**Tuning the electron affinity of Be2CdHgS4 (P3m1) by thickness of a film with (11-20) faces**

Calculations with PBE0@PBE in GPAW are used to find a suitable thickness of a film with (11-20) faces for Be2CdHgS4 (P3m1). The target is an electron affinity of 3.344 eV. The tolerance is 0.009 eV. The structures used here come from a prior relaxation with PBEsol. Calculations are restricted to the settings 3.7, 5.6, 7.5 and 9.3 Å.

The starting setting is 7.5 Å. The calculated value there is 3.325 eV.

The first value falls short of the target. To find the direction, a second run is made at 3.7 Å. Its result is 2.980 eV.

The value moved further from the target. The setting is changed in the other direction, to 9.3 Å. There the value is 3.347 eV.

This meets the tolerance. The workflow ends the search.